In this exercise, we search 11 nitrogen-doped crystals for one with a substitution energy of 4.11 eV, to within 0.20 eV. Each candidate is calculated separately with r2SCAN+D3(BJ) in the unnamed code. Earlier calculations give the change in volume per atom of each candidate, listed in the table below.

```
candidate   crystal structure                     defect  change in volume (%)
SnSeS                    P3m1  N-doped, cell of 36 atoms                  −1.1
Ga2O3                    C2/m  N-doped, cell of 30 atoms                   0.8
TaMo3Se2S6                 Pm  N-doped, cell of 24 atoms                  −0.3
NbSnSeS3                   Cm  N-doped, cell of 36 atoms                  −1.6
InGaZnO4                  R3m  N-doped, cell of 28 atoms                   0.6
Sr2ZrHfO6                I4/m  N-doped, cell of 30 atoms                   0.6
MgTa2O6                Pmn2_1  N-doped, cell of 36 atoms                   0.6
Y2CS                     R-3m  N-doped, cell of 28 atoms                  −1.2
CaCu2O3                  Pmmn  N-doped, cell of 48 atoms                   0.3
GeO2                   P3_121  N-doped, cell of 27 atoms                   0.3
CsOs2O6                 Fd-3m  N-doped, cell of 36 atoms                  −0.1
```

Among nitrogen-doped crystals, earlier results show the substitution energy mostly rising with the change in volume per atom: a larger change in volume per atom usually means a higher substitution energy. This guides the search. For N-doped TaMo3Se2S6, our first candidate, the calculation gives 1.39 eV. The result is below the target. We therefore pick a crystal with a larger change in volume per atom, N-doped InGaZnO4 (0.6 %), and get 5.33 eV. That is too high, so the next candidate should have a smaller change in volume per atom: N-doped CaCu2O3, with 0.3 %. It gives 4.06 eV. This lies within the tolerance of the target, so we have found our crystal.